# Screening crystals of space group C2 for a target band gap

We search 14 crystals of space group C2 for a band gap of 1.9 eV. The tolerance is 0.1 eV. Candidates are calculated one after the other with optB88-vdW in SIESTA 5.4.2. The table lists the formation energy of each candidate, taken from earlier calculations.

```
candidate    formation energy (eV/atom)
Si5Sn7                            0.132
MgZnFe2F10                       -2.681
MgV2ZnF10                        -3.128
MgZnCo2F10                       -2.426
SnCO4                            -1.259
SiSnPb2Cl12                      -1.277
TaNb2Al2W3                       -0.098
Mg3HgGe2Se8                      -0.739
LiTaNbAgO6                       -2.539
NaLiTaNbO6                       -2.847
Na2TaNbO6                        -2.820
KInP2S7                          -0.753
Li2TaNbO6                        -2.875
TaAl2W3Mo2                       -0.136
```

Earlier results for crystals of space group C2 show that a higher formation energy mostly goes with a smaller band gap. This guides the choice.

The search begins with Mg3HgGe2Se8, which gives 0.9 eV.

Since this is too low, a crystal with a lower formation energy is taken next: SiSnPb2Cl12, with a formation energy of -1.277 eV/atom, which gives 1.8 eV.

This crystal is the one sought, and the search stops.